Which biaxial strain in the (001) plane gives VWC2 (Pmm2) the wanted volume per atom

This entry records a search over biaxial strain in the (001) plane for VWC2 (Pmm2). The target is a volume per atom of 10.024 Å³, within 0.020 Å³, and each run is a PBEsol calculation in VASP 6.6.1. The available runs cover 0, +1, +2 and +3 % and nothing in between.

I start at 0 % and get 9.708 Å³.

At this point the value was too low, and it is known that stretching a crystal usually gives it more volume. Following that, I tried +1 %, which gave 9.833 Å³.

Since the last step fell short, I continue to +2 % and get 9.957 Å³.

A straight line through the last two runs reaches the target at about +2.5 %. The nearest setting available is +3 %, which gives 10.078 Å³.

This search has no successful setting. Between the neighbouring settings +2 % and +3 % the result passes the target of 10.024 Å³, but neither run lands within the tolerance. I record +3 %, at 10.078 Å³, as the closest. A straight line between the two results crosses the target at about +2.6 %.

For reference, here are all the runs from this entry, in the order they were made.

```
strain (%)  volume per atom (Å³)
0                          9.708
1                          9.833
2                          9.957
3                         10.078
```